What pressure brings the minimum direct gap of BaSe (rock salt) to 2.99 eV? We accept anything within 0.03 eV and find it with B3PW91 calculations in PySCF. The crystal structures were relaxed beforehand with PBEsol, and these calculations start from those structures. The settings we can run are 0, 2, 4 and 8 GPa, and those are the only ones available to us.

The first run is at 0 GPa, and it gives 3.51 eV. Since the first run sat at one end of the range and its value was already too high, there is only one direction left to go. So we move to 2 GPa, which gives 3.38 eV. A straight line through the two most recent points crosses the target at about 8.0 GPa. Running at the nearest setting, 8 GPa, gives 3.01 eV. This is close enough to 2.99 eV, and we can stop after three runs.

Here are all the runs described above, in the order they were made.

| pressure (GPa) | minimum direct gap (eV) |
|---|---|
| 0 | 3.51 |
| 2 | 3.38 |
| 8 | 3.01 |